The task was to find, among 12 crystals that contain iridium, one whose mean nearest-neighbour distance was 2.505 Å within 0.020 Å. Candidates were calculated one at a time with r2SCAN in the unnamed code.

The table gives the mean atomic mass of each candidate, known in advance.

\begin{tabular}{lrr}
\hline
candidate & structure & mean atomic mass (u) \\
\hline
PdIr3Si2Ge2 & Pm & 111 \\
CoPtIrRuSi8 & Pmm2 & 64 \\
Ti2NiIrSi2 & P2\_1/m & 67 \\
IrSn & P6/mmm & 155 \\
Ni3IrSi4 & Pmc2\_1 & 60 \\
ZrIr6Si3Ge3 & P-6m2 & 119 \\
Ti5Ir3 & P4/mmm & 102 \\
YIr2 & cubic Laves & 158 \\
Ti2CuIr & P2\_1/m & 88 \\
PtIrSi2 & Pmc2\_1 & 111 \\
BaSrIrO4 & I4mm & 69 \\
Hf2Ti5IrSi8 & Pm & 63 \\
\hline
\end{tabular}

We relied on a trend seen earlier for crystals that contain iridium, where those with a higher mean atomic mass mostly also had a larger mean nearest-neighbour distance.

We started with PdIr3Si2Ge2, which gave 2.428 Å. To bring the value up, we picked ZrIr6Si3Ge3, with a higher mean atomic mass of 119 u, and obtained 2.488 Å. This was the crystal being looked for, and the search ended there.